**Finding the biaxial strain in the (111) plane that gives MnNi2Sn (Heusler) a wanted maximum atomic spin moment**

At which biaxial strain in the (111) plane does the maximum atomic spin moment of MnNi2Sn (Heusler) reach 3.294 μB, within 0.005 μB? We answer this with LDA calculations in FLEUR. The crystal structures were relaxed beforehand with another method, PBEsol. The choice is limited to -1.6, -0.8, 0, +0.8 and +1.6 %, the only settings at which runs can be made.

Start with -1.6 %: the result is 3.222 μB.

The first result, taken at an end of the range, was too low. That leaves settings on one side only, so we go on with 0 %, which yields 3.268 μB.

A straight line through the last two runs reaches the target at about +0.90 %. The nearest available setting is +0.8 %, which gives 3.291 μB.

That is close enough to the target of 3.294 μB, and we are done after three runs.